The question was at which uniaxial strain along z the pressure of HfO2 (fluorite) came to -4 GPa, within 1 GPa. This was answered by LDA calculations in the unnamed plane-wave code. Only the settings -3, -2.5, -2, -1.5, -0.5, +1.5, +2.5 and +3 % were available for runs.

Started at -2 %. Result: 6 GPa.

The value so far was too high. Since stretching a crystal lowers the pressure in it, the next run used +2.5 %, on the side this pointed to, and gave -7 GPa.

The last two results, joined by a straight line, put the target near +1.46 %. The next run was at +1.5 %, the closest available, and gave -4 GPa.

That met the target within the tolerance. The search was closed after three runs.